**GaP (zinc blende): shear strain ε_xy required for a given band gap**

At which shear strain ε_xy does the band gap of GaP (zinc blende) come to 1.11 eV, within 0.02 eV? This is determined by calculations with PBEsol in the unnamed code. Only 0, +0.29, +0.57, +0.86, +1.14, +1.43, +1.71 and +2 % are available as settings for the runs.

The initial calculation is made at 0 % and returns 1.45 eV. Setting +1.14 % was chosen next. The first run, at the end of the available range, had given a value above the target, which leaves only settings on one side. The run with +1.14 % gives 1.30 eV. The last two runs, joined by a straight line, point to roughly +2.58 %. Run at +2 %: 1.10 eV. The search ends here, since the result is close enough to the target. Total: three runs.

The following table records each of the runs above in the sequence in which they were made.

```
strain (%)	band gap (eV)
0	1.45
1.14	1.30
2	1.10
```